We next determine the strain along [11-20] under uniaxial stress that gives Co4Si3Ge (R3) a density of 7.37 g/cm³, within 0.01 g/cm³, through a series of PBEsol calculations in GPAW. Runs are available at -1, 0, +1 and +2 % and at no other settings.

The first run, at +1 %, gives 7.39 g/cm³. The value so far is too high. Since stretching a crystal usually lowers its density, the next run moved to +2 %, which gave 7.36 g/cm³. The result falls within the tolerance, so this setting is the one we keep.